Among 12 crystals of two elements, we seek a crystal whose minimum direct gap equals 0.868 eV to within 0.200 eV. Candidates are calculated one after the other with mBJ, using VASP 6.6.1. Before these calculations, the structures were relaxed with r2SCAN.

The table below gives the known mean atomic mass of every candidate.

```
candidate           mean atomic mass (u)
PbSe (NiAs type)                     143
Zn3P2 (P4_2/nmc)                      52
PbS (rock salt)                      120
CeO2 (fluorite)                       57
AlAs (zinc blende)                    51
Mg3As2 (P-3m1)                        45
Y2O3 (P-3m1)                          45
PbTe (NiAs type)                     167
Ga2O3 (C2/m)                          37
HfS2 (Fd-3m)                          81
Si2Sn (I-4m2)                         58
GeO2 (P6_222)                         35
```

Within crystals of two elements, those with a higher mean atomic mass have in earlier results mostly shown a smaller minimum direct gap. The next candidate is chosen with this in mind.

The first calculation, for Mg3As2, yields a minimum direct gap of 1.830 eV.

Too high a result calls for a higher mean atomic mass. The candidate Si2Sn, at 58 u, gives 0.884 eV.

The crystal sought has thereby been found, after two runs in total.